We search 9 films with (100) faces for an ionisation energy of 7.289 eV, allowing 0.200 eV. One candidate at a time is calculated with LDA in SIESTA 5.4.2. The structures used here come from an earlier relaxation with r2SCAN.

Table: band gap for each candidate, taken from earlier calculations.

\begin{tabular}{lrrr}
\hline
candidate & crystal structure & film & band gap (eV) \\
\hline
Ga2SeS(100) & Pmn2\_1 & 9.3 Å & 1.1 \\
Al2GaInN4(100) & I-4 & 9.0 Å & 0.6 \\
Pb4TeSeS2(100) & C2/m & 21.1 Å & 0.6 \\
ZrO2(100) & C2/m & 12.6 Å & 4.1 \\
TaAlO4(100) & C2/m & 11.6 Å & 3.8 \\
Sr2Ca2BiSbO(100) & I4mm & 9.5 Å & 0.5 \\
NaSbO3(100) & Pnma & 11.0 Å & 0.8 \\
Sr2HfSnO6(100) & I4/m & 5.7 Å & 3.0 \\
Ca4Bi2O(100) & I4/mmm & 4.7 Å & 1.1 \\
\hline
\end{tabular}

Earlier results hold a useful trend for films with (100) faces. Their ionisation energies mostly rise with their band gaps, so a larger band gap points to a higher ionisation energy, and this guides the choice.

The first candidate is Ga2SeS(100), with an ionisation energy of 5.343 eV. The value falls short of the target. A crystal with a larger band gap is next, Sr2HfSnO6(100) with 3.0 eV, and it gives 5.381 eV. The result is too low. With a larger band gap of 4.1 eV, ZrO2(100) is next and gives 7.314 eV. Its value matches the target of 7.289 eV within the tolerance, so this is the crystal we were looking for.